Our task is to find the biaxial strain in the plane normal to [001] that brings the shortest interatomic distance of BP (zinc blende) to 1.921 Å, within 0.002 Å. Each trial is a calculation with LDA, run in the unnamed plane-wave code. Not every setting can be computed. The runs are limited to -3, -2.5, -0.5, 0 and +1 %.

A first calculation at -0.5 % gives 1.939 Å. Here the result is too high. Since stretching a crystal usually moves its atoms apart, we can tell where to look rather than guess. The next run uses -2.5 %, and it yields 1.920 Å. This meets the target of 1.921 Å within the tolerance. The search took two runs. Between the runs, an interpolation places exactly 1.921 Å at about -2.395 %.